Which biaxial strain in the (0001) plane gives Ni4Si3Ge (R3) a strain normal to the plane of 1.6 %? We accept any result within 0.2 %. To find out, we run SevenNet-l3i5 calculations in SevenNet. Only the following settings can be chosen for a run: -1, -0.5, +0.5 and +1 %.

We begin at +1 %. The first run gives -1.6 %. The current value is too low. Here the physics helps, since a crystal that is stretched in a plane usually gets thinner across it. The next setting is therefore +0.5 %. It gives -0.8 %.

A linear estimate from the last two runs points to about -1.00 %. We cannot use that exact value. The closest setting is -1 %, and it gives 1.7 %. We have hit the target within the tolerance. The search is over.